## Finding the strain along [1-100] under uniaxial stress that gives Al2AsP (R3m) a chosen volume per atom

We want to know at which strain along [1-100] under uniaxial stress the volume per atom of Al2AsP (R3m) comes to 21.30 Å³, allowing a deviation of 0.01 Å³. Calculations with r2SCAN+D3(BJ) in VASP give the answer. You may choose only among -1.5, -1, -0.5 and 0 %, since no other settings can be run.

As a starting point, we take 0 %. The result is 21.36 Å³. At this point the value is too high. It is known that stretching a crystal usually gives it more volume, so the search moves to -1 %. The result there is 21.25 Å³. If we draw a straight line through the last two results, it meets the target at roughly -0.55 %. We use the closest setting, -0.5 %, and obtain 21.30 Å³. This is within the tolerance, so the search ends after three runs.